Calculations with WC in SIESTA were used to find the pressure at which Al2NiCuRu2 (P4mm) has a density of 8.99 g/cm³, within 0.03 g/cm³. Runs can only be carried out at the following settings: 0, 5, 10 and 20 GPa.

First, a run at 0 GPa was made, giving 8.30 g/cm³. Because the result so far was too low and pressure raises the density, 5 GPa was chosen next. It gave 8.49 g/cm³.

A straight line through the last two results gives about 18.2 GPa for the target. The nearest available setting is 20 GPa, which gave 9.00 g/cm³. With this result the target of 8.99 g/cm³ is reached within the tolerance, and the search was ended after three runs.

For reference, the runs are collected in the table below, in order of execution.

| pressure (GPa) | density (g/cm³) |
|---|---|
| 0 | 8.30 |
| 5 | 8.49 |
| 20 | 9.00 |